# Screening crystals of space group R3m that contain nitrogen for a target Fermi velocity

Question: which of 16 crystals of space group R3m that contain nitrogen has a Fermi velocity of 6.568 ×10⁵ m/s, within 0.200 ×10⁵ m/s? The Fermi velocity is calculated for one candidate at a time with PBE in VASP. Known values of the mean nearest-neighbour distance, from earlier calculations, are as follows.

| candidate | mean nearest-neighbour distance (Å) |
|---|---|
| TiWN | 2.100 |
| HfVCN | 2.159 |
| TiMoN | 2.088 |
| ZrVCN | 2.166 |
| Cu2HN | 1.525 |
| HfCrCN | 2.155 |
| TiWCN | 2.136 |
| AlGaAsN | 2.077 |
| TiCrCN | 2.072 |
| BSbN2 | 1.740 |
| Al2AsN | 2.065 |
| HfNbCN | 2.246 |
| MgRuN2 | 1.938 |
| TiMoCN | 2.128 |
| TiNbCN | 2.165 |
| Ag2HN | 1.660 |

As earlier results for crystals of space group R3m that contain nitrogen show, a larger mean nearest-neighbour distance usually means a higher Fermi velocity. Candidates are chosen with this in mind. Run 1: Cu2HN, with 2.009 ×10⁵ m/s. Next, HfCrCN, picked for its larger mean nearest-neighbour distance of 2.155 Å because the last value was too low. It returns 3.229 ×10⁵ m/s. Since the result falls short, HfNbCN is chosen for its larger mean nearest-neighbour distance of 2.246 Å. Result: 6.536 ×10⁵ m/s. The crystal meets the requirement, so no further candidates are checked. Total: three runs.